Task: determine the biaxial strain in the (110) plane for which the density of MgIn (P4/mmm) equals 5.01 g/cm³ to within 0.01 g/cm³, using AM05 calculations in SIESTA 5.4.2. The available settings are -2, -1, 0, +1 and +2 %. Runs cannot be performed anywhere else.

Run 1 at 0 %: 5.08 g/cm³. At present the value is too high. It is known that stretching a crystal usually lowers its density, so the search moves to +1 %. This gives 5.01 g/cm³. The result agrees with the target of 5.01 g/cm³ within the tolerance, so no further runs are needed.